Using optB88-vdW in CP2K, the transverse strain of Al2SbAs (R3m) is calculated at several values of the strain along [11-20] under uniaxial stress until it comes to 0.449 %, within 0.050 %. The available settings are -2, -1, +1 and +2 %. Runs at other values are not possible.

At +1 % the result is −0.228 %. So far the result is too low. From physics we know that a crystal that is stretched in one direction usually shrinks across it. Following that, the next run is at −1 %, which gives 0.224 %. Drawing a straight line through the last two points puts the target near −2.0 %. We run at −2 %, the closest setting, and get 0.447 %. Since this lies within the tolerance, the setting is accepted and the search ends.